To identify which of 16 crystals of space group I4/mmm reaches a maximum zone-centre phonon frequency without LO shift of 541 cm⁻¹ within 50 cm⁻¹, the maximum zone-centre phonon frequency without LO shift is calculated candidate by candidate with r2SCAN as implemented in the unnamed plane-wave code. For each candidate, the mean nearest-neighbour distance obtained in earlier calculations is given in the table below.

| candidate | mean nearest-neighbour distance (Å) |
|---|---|
| Cd2SiO4 | 1.9263 |
| HfTi2C3 | 2.1490 |
| Cu2PtRh | 2.6137 |
| ZrH2 | 2.0803 |
| YAg2P2 | 2.6287 |
| YNi2P2 | 2.4007 |
| Ti2MoN3 | 2.1092 |
| NbGa3 | 2.6808 |
| YSc2InAs4 | 2.8094 |
| Hf2Pd | 2.8756 |
| HfH2 | 2.0400 |
| Th2SbN2 | 2.6034 |
| TaNb2 | 2.8516 |
| Cu3Pd | 2.5851 |
| Zr3RuN4 | 2.2234 |
| TiH2 | 1.9079 |

The choice of candidates was guided by earlier results for crystals of space group I4/mmm, according to which those with a larger mean nearest-neighbour distance mostly show a lower maximum zone-centre phonon frequency without LO shift. Calculation of NbGa3 as the first candidate yields 249 cm⁻¹. The result lies below the target. Accordingly, YNi2P2, whose mean nearest-neighbour distance of 2.4007 Å is smaller, is calculated next and gives 382 cm⁻¹. A straight line through the last two results places the target at a mean nearest-neighbour distance of about 2.0658 Å. Of the remaining candidates, ZrH2 comes nearest (2.0803 Å) and gives 1329 cm⁻¹. The value is too high, and Zr3RuN4, having a larger mean nearest-neighbour distance of 2.2234 Å, is therefore examined. It gives 573 cm⁻¹. At 573 cm⁻¹, Zr3RuN4 lies within the tolerance, and four runs were required to find it.